Which of 10 crystals of three elements has a minimum direct gap of 5.5 eV, within 0.2 eV? The minimum direct gap is calculated with HSE06 in VASP 6.6.1 for one candidate at a time. Structural relaxation preceded these calculations and was performed with r2SCAN. The following table gives the known mean atomic mass of every candidate.

```json
[
  {"candidate": "CaTiO3", "structure": "Pnma", "mean atomic mass (u)": 27},
  {"candidate": "SiGeO4", "structure": "Pnc2", "mean atomic mass (u)": 27},
  {"candidate": "YScN2", "structure": "P4/nmm", "mean atomic mass (u)": 40},
  {"candidate": "AlGa2Sb3", "structure": "P3m1", "mean atomic mass (u)": 89},
  {"candidate": "ScAuSi", "structure": "half-Heusler", "mean atomic mass (u)": 90},
  {"candidate": "ScTaO4", "structure": "P-4m2", "mean atomic mass (u)": 48},
  {"candidate": "MgCN2", "structure": "R-3m", "mean atomic mass (u)": 16},
  {"candidate": "In4GeO8", "structure": "C2/m", "mean atomic mass (u)": 51},
  {"candidate": "MgGa2Se4", "structure": "I-42m", "mean atomic mass (u)": 69},
  {"candidate": "GaAgO2", "structure": "R-3m", "mean atomic mass (u)": 52}
]
```

Within crystals of three elements, earlier results link a higher mean atomic mass to a smaller value of minimum direct gap in most cases. The candidates are chosen accordingly.

The search starts with MgCN2, whose minimum direct gap comes out as 5.9 eV. To bring the value down, the next candidate is SiGeO4, with a higher mean atomic mass of 27 u. Its result is 5.4 eV. This is the crystal that was looked for, and the search ends.